### Finding the share of Ga replaced by In at which Ga2SbAs (P-4m2) reaches a target maximum zone-centre vibration frequency

Here the share of Ga replaced by In is varied until the calculated maximum zone-centre vibration frequency of Ga2SbAs (P-4m2) lies within 2.00 cm⁻¹ of 237.55 cm⁻¹. All runs use PET-MAD-S 1.6 in UPET 0.3.1. The available settings are 0, 25, 50, 75 and 100 %, and runs at any other setting are not possible.

Starting at 75 %, the workflow obtains 219.56 cm⁻¹. The value lies below the target. Since one run alone does not reveal the direction, a second run is made at 50 %, which gives 225.60 cm⁻¹. A linear estimate based on the last two runs gives about 1 %, and the run at the nearest available setting, 0 %, results in 245.23 cm⁻¹. A straight line through the last two runs reaches the target at about 20 %. The nearest available setting is 25 %, which gives 237.94 cm⁻¹. The result is within the tolerance, so the workflow accepts it and stops the search.